Which pressure gives MgCdHF3 (Cmcm) a band gap of 4.29 eV, within 0.03 eV? We address this with PBEsol calculations in VASP 6.6.1. Calculations are available only at 0, 3, 6, 9 and 12 GPa.

We start at 0 GPa. This gives 4.14 eV. A value that is too low results from the first, extreme setting. Only the settings on one side stay in play. 3 GPa follows and gives 4.30 eV. The target, 4.29 eV, is thus met within the tolerance. In total the search took two runs. Between the runs, interpolation gives about 2.81 GPa for exactly 4.29 eV.